This workflow looks for the pressure that brings the band gap of Ba3ZnP2S (P4/mmm) to 0.288 eV, allowing a deviation of 0.005 eV, and answers the question with PBE calculations in Quantum ESPRESSO. No runs can be made between the listed settings, which are 0, 0.5, 1 and 1.5 GPa.

A first calculation at 0 GPa yields 0.394 eV. With the starting setting at the edge of what is available and its result above the target, the search can only proceed in one direction. It moves to 1 GPa, where the calculation returns 0.322 eV. Following a straight line through the previous two runs, the target should lie near 1.47 GPa. The nearest setting that can be used is 1.5 GPa, and it yields 0.288 eV. This result lies within the tolerance around the target of 0.288 eV, so the search stops here after three runs.